The question is at which thickness of a film with (001) faces the band gap of Ga2O3 (C2/m) reaches 1.28 eV, within 0.02 eV. Calculations with PBE in VASP answer it. Calculations are available only at 5.7, 11.4, 17.1 and 22.9 Å, so the answer must be chosen from these settings.

The first run, at 22.9 Å, gives 0.91 eV.

The value from the first run, made at a limiting setting, falls below the target. The search therefore continues on the only side left, where 17.1 Å gives 0.94 eV.

The change was in the right direction yet fell short, and 11.4 Å is tried next, with 0.99 eV as the result.

A further step in the same direction, to 5.7 Å, gives 1.27 eV, the last one having fallen short of the target.

The result is within the tolerance, which ends the search after four runs.